The aim is to find the share of Si replaced by Ge at which the transverse speed of sound of Mg2Si (antifluorite) reaches 4.5 km/s, within 0.1 km/s. Calculations with PET-OMat-S in UPET are used to answer this. Runs can be carried out at 0, 25, 50, 75 and 100 %, and at no other settings.

Starting at 50 %, the calculation returns 4.1 km/s.

A second run at 0 % serves to find the direction, as the first value is too low. This run yields 4.8 km/s.

A linear estimate based on the last two results gives about 21 %. At 25 %, the nearest available setting, the value is 4.5 km/s.

In total three runs were needed, as this result falls within the tolerance.